To find which of 16 crystals that contain tin had a minimum direct gap of 0.5 eV (tolerance 0.1 eV), I calculated the minimum direct gap candidate by candidate using GPAW with MS2. I used structures that had been relaxed beforehand with PBEsol.

The mean atomic mass of each candidate was already known and is listed below.

| candidate | structure | mean atomic mass (u) |
|---|---|---|
| GeSnTeS | R3m | 87.8 |
| SnSiO4 | I4_1/amd | 35.1 |
| Si2GeSn | R3m | 61.9 |
| TiGeSn2O8 | P-1 | 40.5 |
| TiGe2SnO6 | P4/mmm | 40.8 |
| Ba2TiSnO6 | P4/mmm | 53.7 |
| HfTiSn2O8 | P-1 | 49.3 |
| SrSnO3 | R-3 | 50.9 |
| Si3SnO8 | C2/m | 27.6 |
| Si3Ge5SnPb | P1 | 77.3 |
| SrZr2SnO6 | P4/mmm | 48.5 |
| GaCo3SnS2 | R-3m | 61.3 |
| SnSiO4 | F-43m | 35.1 |
| Zn2CdSnO4 | Pm | 53.2 |
| ZnCdSn2O6 | R3 | 51.1 |
| Si4SnC5 | P3m1 | 29.1 |

I relied on a trend seen in earlier results for crystals that contain tin: a higher mean atomic mass mostly came with a smaller minimum direct gap.

First I calculated Si3SnO8. Its minimum direct gap was 3.9 eV. Since the value was too high, I went for Si2GeSn, with a higher mean atomic mass of 61.9 u. It came out at 0.6 eV. With this crystal inside the tolerance, the search was complete after two runs.